**Search for the strain along [010] under uniaxial stress at which In4As2PN (Pm) reaches a set volume per atom**

The question is at which strain along [010] under uniaxial stress the volume per atom of In4As2PN (Pm) reaches 23.80 Å³, within 0.02 Å³. I answer it with PBEsol+D3 calculations in SIESTA. I can run the calculations only at the following settings: -2.4, -1.2, 0, +1.2 and +2.4 %.

The first run, at -2.4 %, gives 23.57 Å³. The result so far is too low. Since stretching a crystal usually gives it more volume, I move to 0 %, which gives 23.80 Å³. This is within the tolerance, so I stop here.